Target: a minimum direct gap of 3.27 eV, with a tolerance of 0.10 eV, from a pool of 11 crystals of three elements. We calculate candidates one by one with r2SCAN+D4 in VASP. We used structures already relaxed with r2SCAN+D3(BJ) and did not relax them again. This table gives the known mean atomic mass for every candidate.

| candidate | structure | mean atomic mass (u) |
|---|---|---|
| Al4Se3S | P3m1 | 47 |
| Ga4TeSe3 | P3m1 | 80 |
| BiSBr | Pnma | 107 |
| AlB7N8 | Pmm2 | 13 |
| InSbSe3 | R3m | 95 |
| Ga8Se7S | Pm | 71 |
| Bi4Te3S3 | C2/m | 131 |
| BiSbTe3 | P2_1/m | 143 |
| Bi2SeO5 | Aem2 | 72 |
| Bi3SbTe6 | Cm | 151 |
| InSbS | C2/m | 90 |

Earlier results for crystals of three elements show that those with a higher mean atomic mass mostly have a smaller minimum direct gap. We use this to choose the next candidate.

For Bi3SbTe6, the first candidate, the minimum direct gap is 0.58 eV.

Too low, which points to a lower mean atomic mass. Al4Se3S, at 47 u, gives 2.71 eV.

Fit a straight line to the last two results and the target falls at a mean atomic mass of roughly 20 u. We take AlB7N8, with 13 u, and get 3.24 eV.

So this crystal is the one we were looking for.